This section searches for the share of Pt replaced by Pd that brings the lattice parameter c of Pt2SiGe (Pmn2_1) to 6.096 Å, to within 0.008 Å, using PBEsol calculations in the unnamed plane-wave code. Only the settings 0, 25, 50, 75 and 100 % are available for runs.

Starting at 100 %, the calculation gives 6.170 Å. The search began at the edge of the available settings, where the result came out too high. This leaves one direction open, and the run with 50 % gives 6.068 Å. Following a straight line through the last two runs, the target lies near 64 %. The next run uses 75 %, the nearest setting, and gives 6.100 Å. Since this falls within the tolerance, the search is complete after three runs.